## Target mean nearest-neighbour distance of Ni (fcc): determination of the required share of Ni replaced by Pd

Sought is the share of Ni replaced by Pd at which Ni (fcc) has a mean nearest-neighbour distance of 2.493 Å, within 0.010 Å. Calculations with MEAM in LAMMPS are used. Only 0, 25, 50, 75 and 100 % are supported as settings for new runs.

Starting at 50 %, the result is 2.640 Å. The value is too high. To find which way to go, a run at 100 % is made, giving 2.750 Å. Since the result moved away from the target, 25 % on the other side is taken next, with the result 2.577 Å.

Continuing in the same direction, a run at 0 % gives 2.490 Å. This is within the tolerance, and the search ends. An exact 2.493 Å would correspond to about 0.9 %, as interpolated between the runs.